There are 9 candidates, all crystals of space group Fddd. The goal is a maximum atomic spin moment of 4.70 μB, with a tolerance of 0.20 μB. Calculations use PBE+U in VASP 6.6.1, one crystal at a time. The volume per atom of every candidate is known from earlier calculations. It is listed below.

```
candidate,volume per atom (Å³)
SrCr2P2O10,11.62
EuOs2Si2,19.54
Mg2VAg3O6,11.67
Eu2CdSi3,24.02
BaCr2P2O10,12.11
BaEuCuSi3,23.75
Eu2LuGe3,26.14
CaCr2P2O10,11.19
CdNi2P2O8,12.13
```

Earlier results cover crystals of space group Fddd. In these, the maximum atomic spin moment is mostly larger where the volume per atom is larger. The search uses this as a guide.

Mg2VAg3O6 is calculated first. It gives 0.00 μB. That is too low. The next candidate has a larger volume per atom: BaEuCuSi3, at 23.75 Å³. It gives 6.73 μB. By a linear estimate, the target lies near a volume per atom of 20.11 Å³. The next candidate is EuOs2Si2 (19.54 Å³), the closest left. It gives 6.70 μB. The value lies above the target. A candidate with a smaller volume per atom is needed. CdNi2P2O8, at 12.13 Å³, gives 1.80 μB. The search is complete, with four runs made in total. It did not find the wanted crystal. Its volume per atom should be between 12.13 Å³ and 19.54 Å³, judging by the results and the search rule. The untried candidates all lie outside that range. EuOs2Si2's result of 6.70 μB was the closest.